We look for the share of Nb replaced by V at which the volume per atom of TaNbN2 (P321) reaches 10.3 Å³, within 0.1 Å³, and answer this with PET-OMAD-S calculations in UPET. We restrict the search to 0, 33.3, 66.7 and 100 %, since the setup allows runs at these settings only.

The first run, at 66.7 %, gives 10.6 Å³. Since the value is too high and one point gives no direction, we make a second run at 100 %. It yields 10.3 Å³. This lies within the tolerance, and the search closes after two runs.